The goal is a maximum zone-centre phonon frequency without LO shift of 616 cm⁻¹, within 20 cm⁻¹. The candidates are 14 crystals that contain tungsten. We compute them one by one using PET-MAD-S 1.6 in UPET. Here is the volume per atom of each candidate. We know these from earlier calculations.

<table>
<tr><th>candidate</th><th>volume per atom (Å³)</th></tr>
<tr><td>W3Mo4 (C2/m)</td><td>15.9</td></tr>
<tr><td>Nb2W2CN (P4mm)</td><td>12.8</td></tr>
<tr><td>W3MoSe12 (P4)</td><td>28.6</td></tr>
<tr><td>TaW2Mo3 (P4/mmm)</td><td>16.2</td></tr>
<tr><td>ReWS6 (P4/mmm)</td><td>25.0</td></tr>
<tr><td>VWCS (R3m)</td><td>12.5</td></tr>
<tr><td>In2W2BC (Amm2)</td><td>14.6</td></tr>
<tr><td>Hf3Al2WC2 (P3m1)</td><td>15.4</td></tr>
<tr><td>HfWO4 (Pc)</td><td>10.9</td></tr>
<tr><td>WGeO4 (Cmmm)</td><td>10.2</td></tr>
<tr><td>TaW (Cmmm)</td><td>16.9</td></tr>
<tr><td>WMoC (P2_12_12)</td><td>12.4</td></tr>
<tr><td>WS3 (ReO3 type)</td><td>25.3</td></tr>
<tr><td>WMo3N4 (C2/m)</td><td>10.0</td></tr>
</table>

Earlier results give us a hint for crystals that contain tungsten. Those with a larger volume per atom mostly have a lower maximum zone-centre phonon frequency without LO shift. We let this guide the choice.

We calculate HfWO4 first and get 688 cm⁻¹. That is too high. So we want a crystal whose volume per atom is larger. We take Nb2W2CN, with a volume per atom of 12.8 Å³. It gives 639 cm⁻¹. The last two results define a straight line. That line reaches the target near a volume per atom of 13.7 Å³. So we take In2W2BC, at 14.6 Å³, and get 637 cm⁻¹. Too high. We move to W3Mo4, whose volume per atom is larger at 15.9 Å³. That gives 217 cm⁻¹. Draw a straight line through the last two results. It puts the target at a volume per atom of about 14.7 Å³. Of the crystals left, Hf3Al2WC2 comes nearest, at 15.4 Å³. It gives 618 cm⁻¹. This meets 616 cm⁻¹ within the tolerance. So the search has found its crystal.